A band gap of 1.141 eV, to within 0.200 eV, is the aim of a search among 12 crystals that contain silicon. Candidates are calculated one at a time with HSE06 in VASP. Earlier calculations give the following values of the mean nearest-neighbour distance for the candidates.

| candidate | mean nearest-neighbour distance (Å) |
|---|---|
| AlSiCN (P3m1) | 1.84 |
| SiO2 (I4_1/amd) | 1.75 |
| SiO2 (Fd-3m) | 1.60 |
| GaSiO3 (P-31m) | 1.80 |
| BeAg2SiS4 (I-4) | 2.23 |
| Cu4SiGeS6 (P1) | 2.20 |
| Zn2SiO4 (Cmmm) | 1.81 |
| Si3Ge3N8 (R3) | 1.76 |
| SiGe2Sn (Pmm2) | 2.49 |
| SiGe6O8 (F-43m) | 1.82 |
| Ag2HgSiTe2SeO (Cm) | 2.25 |
| TiSi3O8 (P3m1) | 1.62 |

For crystals that contain silicon, a larger mean nearest-neighbour distance has mostly been found together with a smaller band gap. The next candidate is chosen on this basis. As the first candidate, SiO2 (Fd-3m) is calculated, and its band gap comes out as 7.189 eV. This is too high, so a crystal with a larger mean nearest-neighbour distance is taken next: Ag2HgSiTe2SeO, with 2.25 Å. It gives 1.169 eV. This crystal matches the target of 1.141 eV, and the search is stopped.